### Searching among films with (0001) faces for a given ionisation energy

Which of 12 films with (0001) faces has an ionisation energy of 8.623 eV, to within 0.100 eV? The ionisation energy is calculated with LDA in VASP 6.6.1, one candidate at a time. All geometries were taken from earlier relaxations with PBEsol. From earlier calculations, the band gap of each candidate is already known, as listed below.

| candidate | crystal structure | film | band gap (eV) |
|---|---|---|---|
| Lu2O3(0001) | P-3m1 | 11.4 Å | 3.543 |
| Si3N4(0001) | P6_3/m | 4.4 Å | 1.242 |
| Sc2O3(0001) | R-3c | 7.1 Å | 4.723 |
| Y2O3(0001) | R-3c | 10.0 Å | 2.520 |
| Al2S3(0001) | R-3c | 8.2 Å | 2.293 |
| Rh2O3(0001) | R-3c | 9.2 Å | 0.380 |
| Al2O3(0001) | P3_121 | 8.3 Å | 3.425 |
| GeO2(0001) | P3_221 | 9.5 Å | 3.390 |
| CdSnO3(0001) | R-3 | 20.0 Å | 1.359 |
| Sn3N4(0001) | P6_3/m | 6.9 Å | 0.198 |
| LiNbO3(0001) | R-3 | 4.7 Å | 4.040 |
| Ti3Zn2O8(0001) | R-3m | 14.1 Å | 2.142 |

We are guided by earlier results for films with (0001) faces: within this group, a larger band gap mostly goes with a higher ionisation energy.

The search opens with Sn3N4(0001), which gives 5.521 eV. To bring the value up, we move to Al2O3(0001), whose band gap of 3.425 eV is larger. Its result is 7.283 eV. That is too low, so we turn to a crystal with a larger band gap: Sc2O3(0001), whose band gap is 4.723 eV. It gives 8.673 eV. That matches the target of 8.623 eV, so this crystal is the one sought.